# A screen of crystals that contain gallium for a chosen minimum direct gap

The task is to find, among 11 crystals that contain gallium, a crystal whose minimum direct gap is 0.8 eV, within 0.1 eV. Each candidate is calculated in turn with optB88-vdW as implemented in VASP 6.6.1. The calculations start from structures that had been relaxed with PBEsol.

For all candidates, the mean atomic mass is known in advance, as given in the following table.

| candidate | mean atomic mass (u) |
|---|---|
| Sc2AlGaO6 (P-6m2) | 28.3 |
| LiGaW2O8 (P2/c) | 47.7 |
| Al3GaO6 (R-3) | 24.7 |
| Sc3GaN4 (R-3m) | 32.6 |
| AlGaO3 (C2/m) | 28.9 |
| Sc3GaO6 (R3) | 30.1 |
| Al3GaO6 (R3) | 24.7 |
| ScGaO3 (C2/m) | 32.5 |
| GaAlN2 (P4/mmm) | 31.2 |
| AlGa2As3 (Imm2) | 65.2 |
| LuAl2GaO6 (C2/m) | 39.5 |

Earlier results for crystals that contain gallium show a tendency for the minimum direct gap to be smaller when the mean atomic mass is higher. This is used to guide the selection.

For Al3GaO6 (R-3), the first candidate, the minimum direct gap comes out as 4.9 eV.

Because this is too high, the search moves to AlGa2As3, a crystal with a higher mean atomic mass of 65.2 u. Its result is 0.8 eV.

With this result, the crystal sought has been found, after two runs in total.